## Determination of the pressure at which HfVSiC (R3m) reaches a target volume per atom

This search determines the pressure that brings the volume per atom of HfVSiC (R3m) to 12.11 Å³, within 0.06 Å³. Calculations use PBEsol and are performed in CP2K. Runs are available only at the following settings: 0, 5, 10 and 20 GPa.

The initial calculation at 5 GPa yields 12.95 Å³. The current result is too high. It is known that pressure lowers the volume per atom. Accordingly, 20 GPa is chosen next. Result: 12.12 Å³. The search is terminated: the tolerance is satisfied after two runs.